### Band gap of crystals that contain tin: search for a target value

Among 10 crystals that contain tin, one with a band gap of 2.3 eV (tolerance 0.1 eV) is sought. Each candidate is calculated in turn at the PBEsol level in ABINIT 10.8.3.

Values of formation energy for each candidate, from earlier calculations, are listed below.

```
candidate	structure	formation energy (eV/atom)
K2Sn2TeC	P3m1	0.2523
HfSnO4	P2_1/c	-2.6091
Li2GeSnN2O2	Pc	-1.1128
GeSnO4	P-42_1m	-1.6833
NiCuSn2	P-3m1	-0.1883
Li4GeSn3N4O4	P1	-1.0425
Ca2TiSnO6	Pmm2	-2.6774
SnSiO4	I4_1md	-2.1184
SiGeSnPb	Pm	0.2562
Si2GeSn3N8	Pm	-0.2580
```

The selection uses a trend from earlier results for crystals that contain tin: where the formation energy is higher, the band gap is mostly smaller.

1. Starting with NiCuSn2, the result is 0.0 eV.
2. Below target. Next is HfSnO4, with a lower formation energy (-2.6091 eV/atom). Result: 2.5 eV.
3. The result exceeds the target. The next candidate has a higher formation energy: SnSiO4 (-2.1184 eV/atom), which gives 2.4 eV.

This meets the target of 2.3 eV, so the search ends with this crystal after three runs.